We want the volume per atom of Sn2SeS (P4/mmm) to be 25.82 Å³, within 0.01 Å³, and vary the strain along [100] under uniaxial stress to get there. The calculations use r2SCAN in the unnamed code. The calculations are limited to -1.6, -0.8, 0, +0.8 and +1.6 %, and no other settings are possible.

The first run, at 0 %, gives 25.90 Å³. So far the result is too high. From physics we know that stretching a crystal usually gives it more volume. Following that, the next run is at -1.6 %, which gives 25.76 Å³. From the last two results, a straight line meets the target at roughly -0.91 %. The run at -0.8 %, the closest available, gives 25.83 Å³. This is within the tolerance, so the search stops here.